## Searching crystals of space group C2/m for a target effective hole mass

The question is which of 11 crystals of space group C2/m has an effective hole mass of 1.41 mₑ, within 0.06 mₑ. I calculated candidates one at a time using PBE in VASP.

Earlier calculations already give the minimum direct gap for all candidates. Here they are:

| candidate | minimum direct gap (eV) |
|---|---|
| KZr2BiO6 | 3.17 |
| Hf2SiGeO8 | 1.55 |
| Mg3SnPb2Se6 | 0.73 |
| ScAl2In2N5 | 2.04 |
| Al2Ga2GeO8 | 2.83 |
| MgGeC2N4 | 1.55 |
| Sb4Te3S3 | 0.33 |
| Ge3SnO8 | 0.88 |
| KSn2BiO6 | 1.95 |
| ZrSiGe4N8 | 0.75 |
| Ba2LaTaO6 | 3.72 |

Among crystals of space group C2/m, a larger minimum direct gap has mostly gone with a larger effective hole mass in earlier results, so I let that guide which candidate to try.

First candidate: Sb4Te3S3, with 0.35 mₑ.

Below the target, so I went to a larger minimum direct gap. Hf2SiGeO8 (1.55 eV) gives 1.79 mₑ.

Since the result is above the target, I picked Ge3SnO8, with a smaller minimum direct gap of 0.88 eV. Its result is 1.42 mₑ.

This crystal is the match, and the search is finished after three runs.